At what biaxial strain in the (010) plane does the density of Rb2TeO3 (C2/m) reach 4.162 g/cm³, within 0.010 g/cm³? We answer this with PET-OMAD-S calculations in UPET. Runs are limited to -2, -1, 0, +1 and +2 %, and no intermediate settings are available.

The first run, at 0 %, gives 4.101 g/cm³. Physically, stretching a crystal usually lowers its density. As the value so far is too low, the next run was made with -1 %, which yields 4.158 g/cm³. The deviation from the target is now within the tolerance. In all, two runs were made.